### The c-axis Drude plasma energy of crystals that contain aluminium and the search for a match

Among 9 crystals that contain aluminium, we seek one whose c-axis Drude plasma energy is 4.50 eV, within 0.20 eV. Calculations with PBEsol in GPAW 26.7.0 check the candidates one at a time. Earlier calculations supply one number per candidate: its Fermi velocity. The table gives these numbers.

| candidate | structure | mean Fermi velocity (×10⁵ m/s) |
|---|---|---|
| Al2CuRh | P3m1 | 5.58 |
| NbAl | I4_1/amd | 4.37 |
| Al3Ag | I4/mmm | 13.31 |
| TiTaAlW | P4mm | 2.86 |
| AlCuAg | P3m1 | 9.24 |
| AlAg | P-3m1 | 8.54 |
| TaAl3 | I4/mmm | 3.49 |
| AlCoAg | I4mm | 4.18 |
| AlCo2Mo | P4/mmm | 3.79 |

Among crystals that contain aluminium, a higher Fermi velocity mostly goes with a higher c-axis Drude plasma energy, according to earlier results. The search uses this to pick the next candidate.

We start with AlCuAg. The result is 8.11 eV.

The result is above the target. We turn to a crystal with a lower Fermi velocity: NbAl, at 4.37 ×10⁵ m/s. Its result is 5.32 eV.

A linear estimate points to a Fermi velocity near 2.94 ×10⁵ m/s. The nearest remaining candidate is TiTaAlW, with 2.86 ×10⁵ m/s. Its result is 2.84 eV.

Fitting a straight line to the last two results gives a Fermi velocity of about 3.87 ×10⁵ m/s. So AlCo2Mo is next, at 3.79 ×10⁵ m/s. Its result is 4.38 eV.

That is close enough to 4.50 eV. The search among the crystals ends here.